For InAs (zinc blende), we search for the share of In replaced by Al that gives a mean nearest-neighbour distance of 2.538 Å within 0.009 Å. The runs use PBE in GPAW. Calculations are available only at 0, 25, 50, 75 and 100 %.

A first run at 0 % yields 2.674 Å. The search began at an end of the available settings. That result exceeds the target. The next candidate is 25 %, on the only side left. It yields 2.567 Å. Still short of the target. A run further on, at 75 %, yields 2.512 Å. A straight line through the last two points meets the target near 51 %. We take 50 %, the nearest setting, which gives 2.540 Å. The tolerance is met, and the search ends here.

A full list of the runs, in order, is given below.

```
share replaced (%)  mean nearest-neighbour distance (Å)
0                                                 2.674
25                                                2.567
75                                                2.512
50                                                2.540
```